We look for the thickness of a film with (010) faces at which the electron affinity of CdGeN2 (Pna2_1) reaches 4.781 eV within 0.010 eV, and answer this with PBEsol calculations in CP2K. For the structures, we rely on a prior relaxation with HSE06. Only the settings 3.4, 6.9, 10.3 and 13.7 Å are open to calculation.

A first calculation at 3.4 Å gives 4.241 eV. A first result below the target at the outermost setting leaves only one direction open. The search therefore turns to 6.9 Å and finds 4.654 eV.

Continuing in the same direction, we calculate at 10.3 Å and get 4.753 eV. The result approaches the target but does not reach it. A run further on, at 13.7 Å, gives 4.782 eV. This is close enough to the target of 4.781 eV, which ends the search after four runs.